### Determination of the pressure at which Li (bcc) attains a prescribed Fermi velocity

The aim is to find the pressure that brings the Fermi velocity of Li (bcc) to 8.96 ×10⁵ m/s, within 0.01 ×10⁵ m/s. This is done by a sequence of calculations with r2SCAN+D4 in VASP. The settings open to calculation are restricted to 0, 1, 2 and 4 GPa.

The starting point is 4 GPa, for which 8.88 ×10⁵ m/s is found.

A value that is too low was obtained in the first run, which used the end point of the range of settings. The remaining settings all lie on one side of it, and 1 GPa is taken next. It gives 9.05 ×10⁵ m/s.

From a straight line through the two most recent results, the target is expected at about 2.6 GPa. At 2 GPa, the closest setting available, 8.96 ×10⁵ m/s is obtained.

This is within the tolerance, and the search ends.